Among 10 crystals that contain zinc, we seek one whose band gap equals 1.09 eV within 0.08 eV. The band gap is computed with PBE in GPAW, for a single candidate per run. Each candidate is listed below with its mean atomic mass, which is known in advance.

\begin{tabular}{lrr}
\hline
candidate & structure & mean atomic mass (u) \\
\hline
ZnGaS2Cl & P2/m & 47 \\
ZnCuAu & Imma & 109 \\
ZnNi2Pt3 & C2/m & 128 \\
ZnIn2Ag & Heusler & 101 \\
TaZn2 & cubic Laves & 104 \\
Zn2GeO4 & I-42m & 38 \\
MgZn2O3 & I-4m2 & 34 \\
Ca3ZnO4 & Pm-3m & 31 \\
MgZn3Si2Ge2N8 & P1 & 33 \\
ZnGeSbP & Pmm2 & 73 \\
\hline
\end{tabular}

Previous results for crystals that contain zinc suggest a rule we can use here: a higher mean atomic mass mostly comes with a smaller band gap. We pick candidates accordingly.

We begin with TaZn2. Result: 0.00 eV. That is too low, so a crystal with a lower mean atomic mass is next: ZnGeSbP, with a mean atomic mass of 73 u. It gives 0.00 eV. We are below the target and go to a lower mean atomic mass: the calculation for Ca3ZnO4, with a mean atomic mass of 31 u, yields 1.04 eV. This crystal is therefore the one we were looking for, and the search ends after three runs.